Goal: among 8 crystals that contain tellurium, find one whose maximum zone-centre phonon frequency without LO shift is 127.70 cm⁻¹ within 10.00 cm⁻¹. Method: PBEsol+D3(BJ) calculations in VASP 6.6.1, one candidate after another.

Below, the candidates are listed together with their mean atomic mass, which is known beforehand.

\begin{tabular}{lr}
\hline
candidate & mean atomic mass (u) \\
\hline
K2Te (antifluorite) & 68.6 \\
TeO3 (R-3c) & 43.9 \\
In3AgP2Te2 (P-4m2) & 96.2 \\
Hg2TeSe (R3m) & 151.9 \\
Ca3TeC (Pm-3m) & 52.0 \\
In3AuP2Te2 (P-4m2) & 107.3 \\
Hg3PbTe4 (P-43m) & 164.9 \\
MgCdHgTe3 (P3m1) & 120.0 \\
\hline
\end{tabular}

Earlier results for crystals that contain tellurium show that those with a higher mean atomic mass mostly have a lower maximum zone-centre phonon frequency without LO shift. This rule guides the choice of the next candidate.

Candidate 1 is In3AgP2Te2, with a calculated maximum zone-centre phonon frequency without LO shift of 311.58 cm⁻¹.

To lower the result, we choose a higher mean atomic mass. The candidate MgCdHgTe3 (120.0 u) gives 263.87 cm⁻¹.

The value exceeds the target, so a crystal with a higher mean atomic mass comes next. For Hg2TeSe, with 151.9 u, the result is 170.68 cm⁻¹.

This is too high, so the next candidate should have a higher mean atomic mass. We take Hg3PbTe4, whose mean atomic mass is 164.9 u. It gives 129.28 cm⁻¹.

This result is within the tolerance, so this is the crystal being sought.